# Pressure as a means of setting the Fermi velocity of Cu (hcp)

We determine the pressure at which the Fermi velocity of Cu (hcp) reaches 9.78 ×10⁵ m/s to within 0.01 ×10⁵ m/s, using PBEsol calculations in VASP 6.6.1. The settings considered here are limited to 0, 3, 6 and 9 GPa.

At 3 GPa, the first run returns 9.71 ×10⁵ m/s.

With the result too low and only one point available, the trend cannot be inferred, so we also calculate at 6 GPa, obtaining 9.74 ×10⁵ m/s.

A straight line through the last two runs reaches the target at approximately 10.0 GPa. The nearest available setting, 9 GPa, gives 9.78 ×10⁵ m/s.

The target is reproduced within the tolerance, and the search terminates at this point.

The runs are tabulated below in the order in which they were made.

```
pressure (GPa),mean Fermi velocity (×10⁵ m/s)
3,9.71
6,9.74
9,9.78
```